**Adjustment of pressure to set the lattice parameter a of LaHO (Fddd)**

This section finds, by PBE calculations in Quantum ESPRESSO, the pressure at which the lattice parameter a of LaHO (Fddd) comes within 0.010 Å of 7.552 Å. Calculations are available only at 0, 3, 6, 9 and 12 GPa.

The first run, at 0 GPa, gives 7.674 Å. The result is too high. The next setting, 3 GPa, was taken on the side indicated by the fact that pressure usually shortens the lattice parameters. It gave 7.594 Å. A further step in the same direction, to 6 GPa, gives 7.524 Å. No available setting reaches 7.552 Å within the tolerance. The two results that enclose it come from the neighbouring settings 3 GPa and 6 GPa. 6 GPa is the closer one, with 7.524 Å. Linear interpolation places the target at about 4.8 GPa.